**A target defect formation energy among germanium vacancies**

Among 12 germanium vacancies, find one with a defect formation energy of 2.51 eV to within 0.40 eV. Each candidate needs its own PBE calculation in the unnamed plane-wave code.

Earlier calculations give the outward shift of the neighbours of each candidate. They are listed below.

\begin{tabular}{lrrr}
\hline
candidate & crystal structure & defect & mean outward shift of neighbours (Å) \\
\hline
Si5Ge4Sn & Imm2 & Ge vacancy (next to 2 Ge and 2 Si), cell of 49 atoms & -0.4 \\
Si5Ge3SnC3 & Cm & Ge vacancy (site 2 of 3), cell of 23 atoms & -0.5 \\
Ta3Ge & Pm-3n & Ge vacancy, cell of 31 atoms & 0.0 \\
Si2Ge5Sn & P3m1 & Ge vacancy (site 4 of 5), cell of 31 atoms & -0.3 \\
SiGe3O8 & P2/m & Ge vacancy (site 2 of 2), cell of 47 atoms & 0.1 \\
HfGeO4 & Cmmm & Ge vacancy, cell of 47 atoms & 0.3 \\
Ge5SnN8 & Pm & Ge vacancy (site 1 of 5), cell of 27 atoms & 0.0 \\
GeSn2C & R3m & Ge vacancy, cell of 27 atoms & -0.4 \\
GeSn3 & P-4m2 & Ge vacancy, −1.6\% biaxial strain in the (001) plane, cell of 31 atoms & -0.5 \\
Si4GeSn3 & P2 & Ge vacancy, cell of 31 atoms & -0.3 \\
SiGe & wurtzite & Ge vacancy, cell of 35 atoms & -0.3 \\
Si6GeSn & P-42m & Ge vacancy, cell of 31 atoms & -0.3 \\
\hline
\end{tabular}

Among germanium vacancies, a larger outward shift of the neighbours mostly goes with a higher defect formation energy. We use this to choose the next candidate.

Start with the Ge vacancy in GeSn3. The calculated defect formation energy is 1.29 eV. Too low. The next candidate should have a larger outward shift of the neighbours. We take the Ge vacancy in Si5Ge4Sn (-0.4 Å), which gives 2.79 eV. So this crystal is the one sought. We stop here.